Exercise: at which biaxial strain in the (11-20) plane does the band gap of GaN (wurtzite) reach 2.08 eV, within 0.03 eV? We answer this with rSCAN calculations in GPAW. Consider only 0, +1.2, +2.4 and +3.6 %, since runs at any other setting are not possible here.

The run at 0 % returns 2.32 eV. The first value is too high, and it was obtained at an end of the range. Only one direction is left. Setting +1.2 % gives 2.10 eV. The value is accepted. In total, two runs were made.